We search for the share of In replaced by Ga at which the lattice parameter b of InSe (P-6m2) reaches 3.7663 Å within 0.0100 Å, using SevenNet-l3i5+D3(BJ) calculations in SevenNet. The available settings are limited to 0, 12.5, 50, 87.5 and 100 %.

We start at 12.5 % and obtain 4.0034 Å. The value exceeds the target. To find the direction, we run a second calculation at 0 %, which gives 4.0376 Å.

A straight line through the last two runs reaches the target at about 99 %. The nearest available setting is 100 %, which gives 3.7708 Å. This lies within the tolerance of the target, and the search ends here.